The task is to bring the lattice parameter c of B (R-3m) to 12.53 Å, within 0.01 Å, by changing the pressure. Each run is a PET-MAD-S 1.6 calculation in UPET 0.3.1. The available settings are 0, 2.5, 5, 7.5 and 10 GPa. Runs at any other setting are not possible.

The first setting is 0 GPa. It gives 12.58 Å. With the value too high, and knowing that pressure usually shortens the lattice parameters, we choose 2.5 GPa. This run gives 12.52 Å. It is within the tolerance. So two runs were enough to reach the target. To hit 12.53 Å exactly, the setting would be about 2.08 GPa, interpolated between the runs.